To find which of 14 aluminium vacancies reaches a defect formation energy of 1.9 eV within 0.4 eV, the candidates are calculated one by one with SevenNet-0 in SevenNet.

Earlier calculations give the outward shift of the neighbours of each candidate, as listed below.

| candidate | crystal structure | defect | mean outward shift of neighbours (Å) |
|---|---|---|---|
| TiNbAl6 | C2/m | Al vacancy (next to 8 Al, 1 Nb and 3 Ti), cell of 23 atoms | -0.037 |
| NbAl6W | P4/mmm | Al vacancy (next to 8 Al, 2 Nb and 2 W), cell of 31 atoms | -0.051 |
| Al3Ga2InN6 | P3m1 | Al vacancy (site 2 of 3), cell of 35 atoms | 0.389 |
| CsAlO2 | Fd-3m | Al vacancy, cell of 31 atoms | 0.148 |
| Al10WMo | P312 | Al vacancy (site 3 of 5), cell of 47 atoms | -0.038 |
| AlPtMo6 | Pm-3 | Al vacancy, cell of 31 atoms | -0.028 |
| TaAlN2O | Cc | Al vacancy, cell of 39 atoms | 0.139 |
| AlF3 | Cmcm | Al vacancy (site 2 of 2), cell of 23 atoms | -0.012 |
| MgAlB4 | Immm | Al vacancy, cell of 23 atoms | 0.008 |
| Al4As3P | Amm2 | Al vacancy (next to 3 As and 1 P), cell of 31 atoms | -0.245 |
| Al3CuAg | P3m1 | Al vacancy (12-fold site), cell of 29 atoms | -0.099 |
| Al3Pt2 | P-3m1 | Al vacancy (6-fold site), cell of 29 atoms | 0.017 |
| Hf2AlW2C3 | P-3m1 | Al vacancy, cell of 47 atoms | 0.034 |
| ZrHfAl4C5 | R3m | Al vacancy (site 4 of 4), cell of 32 atoms | 0.143 |

As earlier results for aluminium vacancies show, those with a larger outward shift of the neighbours tend to have a higher defect formation energy, which serves as a guide in choosing candidates. The first candidate is the Al vacancy in Al3Pt2, with a defect formation energy of -0.1 eV. Too low a result points to a larger outward shift of the neighbours, and the Al vacancy in TaAlN2O, at 0.139 Å, is calculated next, yielding 9.5 eV. A straight line through the last two results puts the target at an outward shift of the neighbours of about 0.042 Å. Of the candidates left, the Al vacancy in Hf2AlW2C3 comes nearest at 0.034 Å, and it gives 1.9 eV. Here the tolerance is met, and this crystal is the one that was looked for.